To find the strain along [001] under uniaxial stress that brings the volume per atom of Co3NiSi8 (Pm-3m) to 12.576 Å³, within a tolerance of 0.006 Å³, a sequence of PET-MAD-S 1.6 calculations was run with UPET 0.3.1. It should be kept in mind that the available settings are limited to 0, +0.8, +1.6 and +2.4 %.

At 0 %, the initial calculation yields 12.538 Å³.

The result so far was too low, and since stretching a crystal usually gives it more volume, the next run used +1.6 %, which gave 12.594 Å³.

The last two results, joined by a straight line, point to a setting of about +1.09 %. The nearest one, +0.8 %, gives 12.565 Å³.

No available setting satisfies the target of 12.576 Å³. The results for the adjacent settings +0.8 % and +1.6 % lie on either side of it without coming within the tolerance, and the nearer of them, +0.8 %, gives 12.565 Å³. Interpolating linearly between the two suggests that the target would be reached at about +1.10 %.